Which of 12 aluminium vacancies reaches a defect formation energy of 3.9 eV, within 0.3 eV? We answer by computing candidates in turn with PBE in the unnamed plane-wave code. Previous calculations provide the maximum shift of a host atom for all candidates. The table below collects them.

```
candidate,crystal structure,defect,max. shift of a host atom (Å)
Al2S3,P6_1,"Al vacancy (5-fold site), cell of 29 atoms",0.93
Al3As2P,Imm2,"Al vacancy (next to 2 As and 2 P), cell of 29 atoms",0.10
AlCu3,Fm-3m,"Al vacancy, cell of 31 atoms",0.12
Ti2AlN3,C2/m,"Al vacancy, cell of 35 atoms",0.17
VAl3,I4/mmm,"Al vacancy (site 2 of 2), cell of 35 atoms",0.20
Al3GaIn2P6,Cm,"Al vacancy (site 2 of 2), cell of 35 atoms",0.30
AlAg,R-3m,"Al vacancy, cell of 31 atoms",0.03
Sc2Al2InN5,Cm,"Al vacancy (6-fold site), cell of 29 atoms",0.57
ZnAl2Se4,I-4,"Al vacancy (site 1 of 2), cell of 34 atoms",0.85
Al4Ni3,C2/m,"Al vacancy (site 1 of 2), cell of 34 atoms",0.16
AlGa3O6,Cm,"Al vacancy, cell of 39 atoms",0.46
Zn2Al5,C2/m,"Al vacancy (next to 10 Al and 2 Zn), cell of 34 atoms",0.09
```

Earlier results for aluminium vacancies show that a larger maximum shift of a host atom mostly goes with a higher defect formation energy. This trend guides the choice of candidates.

Our first candidate, the Al vacancy in Al2S3, yields 5.3 eV. The value lies above the target, so we move to a smaller maximum shift of a host atom. The Al vacancy in ZnAl2Se4 has 0.85 Å and gives 3.8 eV. It matches 3.9 eV within the tolerance. The search ends after two runs.